**Tuning of the volume per atom of AlGa2InO6 (Cm) by biaxial strain in the (001) plane**

For AlGa2InO6 (Cm), the biaxial strain in the (001) plane giving a volume per atom of 11.474 Å³ within 0.020 Å³ is located with PBEsol calculations in VASP. Calculations can be carried out only at -1.6, -0.8, 0, +0.8 and +1.6 %.

The calculation at 0 % yields 11.214 Å³. It is known that stretching a crystal usually gives it more volume. With the current value too low, +0.8 % was therefore chosen next, and 11.338 Å³ was obtained. The linear estimate based on the last two runs is +1.68 %. Taking the nearest available setting, +1.6 %, yields 11.466 Å³. Since the target is reached within the tolerance, the search is complete.